Target: a band gap of 3.977 eV ± 0.008 eV for Y2O3 (P-3m1), by adjusting the biaxial strain in the (0001) plane. Calculations: PBEsol, SIESTA. The calculations can be run at 0, +0.8, +1.6 and +2.4 % and at no other settings.

Starting at 0 %, the result is 4.089 eV. +1.6 % is tried next and gives 3.980 eV. It was the only direction left, because the first run used an extreme setting and its value was too high. With this result inside the tolerance, the search is complete.